# Pressure needed for a given volume per atom in Ag4Bi (Ccce)

Ag4Bi (Ccce): the pressure that gives a volume per atom of 21.97 Å³ within 0.02 Å³ is sought. Each run uses PW91 in SIESTA. The available settings are 0, 0.5, 1 and 1.5 GPa, and no others can be run.

Starting at 0 GPa: 22.14 Å³. Current result: too high. Because pressure lowers the volume per atom, 1 GPa is the setting to try next. The run gives 21.83 Å³. The last two runs put the target at about 0.55 GPa on a straight line. The closest setting, 0.5 GPa, gives 21.98 Å³. Close enough to the target of 21.97 Å³. Search finished.